Screening crystals of space group P4/mmm by formation energy

Which of 14 crystals of space group P4/mmm has a formation energy of -1.9268 eV/atom, within 0.0900 eV/atom? The formation energy is calculated one candidate at a time with PBEsol in Quantum ESPRESSO 7.5.

For each candidate, the volume per atom from earlier calculations is shown in the table.

```
candidate  volume per atom (Å³)
TiNb2Al                    16.6
Mg2HfTiO6                  12.1
La2VCuO6                   11.5
CaGe2PbO6                  10.9
Mg2SeS                     18.8
Li2TiWO6                   11.3
La6ZnSnC2                  27.0
Ba2MnFeO6                  11.9
ZrNiSi2                    14.1
ZnSnS2                     19.8
BaCa2PbO                   25.9
BaPd2As2                   21.3
Mg2Cd2SO3                  13.5
BaCaRu2O6                  12.1
```

Among crystals of space group P4/mmm, earlier results link a larger volume per atom to a higher formation energy in most cases. We use this to choose.

1. First candidate: BaCa2PbO. Result: -1.4799 eV/atom.
2. The result exceeds the target. We move to BaPd2As2, with a smaller volume per atom of 21.3 Å³, and get -0.7619 eV/atom.
3. The result for BaPd2As2 moved away from the target, against the rule of thumb. The volume per atom is not all that counts. The search continues. To bring the value down, a crystal with a smaller volume per atom is chosen. This is ZrNiSi2 (14.1 Å³), which gives -0.5567 eV/atom.
4. Contrary to the rule of thumb, the result for ZrNiSi2 moved away from the target. The volume per atom is not the only factor here. We go on. To bring the value down, a crystal with a smaller volume per atom is chosen. This is CaGe2PbO6 (10.9 Å³), which gives -1.8669 eV/atom.

This meets the target of -1.9268 eV/atom. The search ends here.